The question addressed is which of 16 crystals that contain indium has a minimum optical phonon frequency of 47 cm⁻¹, within 3 cm⁻¹. The minimum optical phonon frequency is calculated one candidate at a time with PET-OMat-S in UPET.

Earlier calculations provide the bulk modulus of every candidate, as shown below.

```
candidate       structure  bulk modulus (GPa)
In2FeCu4Mo           R-3m              125.40
In2SbAs            Pmn2_1               42.23
In2Ni4CuAg             Pm              131.07
In2Au        antifluorite               49.20
InAgSeS                Cc               46.99
GaInAsP              Pmm2               59.06
Ga2InSb2As           Imm2               45.39
AlInPt       half-Heusler              108.15
In2Au2Bi             P3m1               47.09
ScAl2InN4            P3m1              151.79
Al3In4As4P3           R3m               60.28
AlIn3SbN3              Pm               77.89
AlIn4As5               Cm               51.34
AlIn2Sb2N            P3m1               46.42
Ga4In4SbAs7          Amm2               51.35
InB5P6                 Cm              121.72
```

Among crystals that contain indium, a higher bulk modulus has mostly been found together with a higher minimum optical phonon frequency in earlier results. The choice of the next candidate is guided by this. A first calculation was made for InB5P6, giving 61 cm⁻¹. The last result lies above the target, which points to a crystal with a lower bulk modulus. AlInPt, at 108.15 GPa, produces 154 cm⁻¹. The result for AlInPt moved away from the target, against the rule of thumb, so the bulk modulus is evidently not all that counts. The search was continued. Since the result was too high, In2SbAs was chosen next for its lower bulk modulus of 42.23 GPa. A value of 40 cm⁻¹ was obtained. From a straight line through the last two points, the target is expected at a bulk modulus of about 46.28 GPa. The run was made for AlIn2Sb2N, whose bulk modulus of 46.42 GPa is closest, giving 26 cm⁻¹. With AlIn2Sb2N, the result moved in the wrong direction, contrary to the rule of thumb. The bulk modulus alone is evidently not decisive, and the search was carried on. To bring the result up, a candidate with a higher bulk modulus is needed. The next calculation is for AlIn3SbN3, with a bulk modulus of 77.89 GPa, and gives 47 cm⁻¹. This crystal is therefore taken to be the one sought, and the search is concluded after five runs.